Finding a crystal with a given band gap among crystals with the wurtzite structure

The task: find one of 9 crystals with the wurtzite structure whose band gap is 6.735 eV, within 0.100 eV. We calculate candidates one by one with r2SCAN in VASP 6.6.1. We take the structures as relaxed with PBEsol.

For all candidates the mean atomic mass is known in advance. Here it is:

```
candidate  mean atomic mass (u)
ZnS                        48.7
CdSe                       95.7
InBi                      161.9
AgBr                       93.9
ZnSe                       72.2
AgCl                       71.7
WN                         98.9
HgSe                      139.8
LiCl                       21.2
```

Earlier data on crystals with the wurtzite structure show a trend. Those with a higher mean atomic mass mostly have a smaller band gap. We let this trend guide the search.

First we calculate ZnS. We get 2.891 eV. The value falls short. We choose LiCl, whose mean atomic mass of 21.2 u is lower. The calculation yields 6.720 eV. This is the crystal we are looking for, so the search ends.